At what biaxial strain in the (001) plane does the in-plane stress of PbBr2 (Cmce) come to -0.28 GPa, within 0.03 GPa? To answer this, we ran calculations with rev-vdW-DF2 in VASP at a sequence of settings. Only the settings -1, -0.5, +0.5 and +1 % were available for runs, and no values between them have been computed.

The search opened with a run at +0.5 %, which gave 0.15 GPa. The value obtained so far was too high, and since more stretching needs more tensile stress, the search moved to -0.5 %, which gave -0.14 GPa. A linear estimate from the latest two points places the target at roughly -0.98 %, and the run at the nearest setting, -1 %, returned -0.28 GPa. The result matches the target of -0.28 GPa within the tolerance, and with three runs made the search was finished.

The following table gathers the runs covered so far and keeps them in the order in which they were done.

<table>
<tr><th>strain (%)</th><th>in-plane stress (GPa)</th></tr>
<tr><td>0.5</td><td>0.15</td></tr>
<tr><td>-0.5</td><td>-0.14</td></tr>
<tr><td>-1</td><td>-0.28</td></tr>
</table>